At what strain along [0001] under uniaxial stress does the mean nearest-neighbour distance of Zn8TeSe7 (R3m) reach 2.506 Å within 0.002 Å? Runs with PET-OMat-S in UPET settle this. Calculations are available only at -1.5, -0.75, 0, +0.75 and +1.5 %, so the answer must be chosen from these settings.

In the first run, at 0 %, the value obtained is 2.492 Å. The value so far is too low. Since stretching a crystal usually moves its atoms apart, the next run uses +0.75 %, which gives 2.501 Å. The last two points, joined by a straight line, meet the target at roughly +1.17 %. The closest available setting is +1.5 %, with a result of 2.507 Å. With this result inside the tolerance, the search stops.